# Reaching a chosen volume per atom in Ti4WC5 (R-3m) by adjusting strain along [0001] under uniaxial stress

The question here concerns Ti4WC5 (R-3m): what strain along [0001] under uniaxial stress brings its volume per atom to 10.30 Å³, give or take 0.01 Å³? Calculations with PBE, carried out in VASP, provide the answer. In answering it, we can draw only on calculations at 0, +1.2, +2.4 and +3.6 %, the settings at which runs are possible.

The search opens with a run at 0 %, and the result is 10.23 Å³.

The result up to this point is too low. It is known that stretching a crystal usually gives it more volume, so the setting has to be shifted accordingly, and with +1.2 % the calculation gives 10.30 Å³. That is within the tolerance around the target of 10.30 Å³, which brings the search to an end.